## YSc2InN4 (I4/mmm): finding the thickness of a film with (100) faces that gives a chosen band gap

Which thickness of a film with (100) faces brings the band gap of YSc2InN4 (I4/mmm) to 1.210 eV, within 0.010 eV? Calculations with PBEsol, carried out in GPAW, settle this. Calculations can be run only at the settings 4.6, 7, 9.3 and 11.6 Å.

A first calculation at 7 Å gives 0.970 eV. The first result is too low. A second run at 11.6 Å is needed to see the trend, and it gives 0.915 eV.

The value moved away from the target. We therefore turn to 4.6 Å, on the other side, which yields 1.208 eV. The result falls within the tolerance around the target. The search is complete after three runs.

The following table gathers the runs just described. Their order is the order of execution.

```
thickness (Å)  band gap (eV)
7                      0.970
11.6                   0.915
4.6                    1.208
```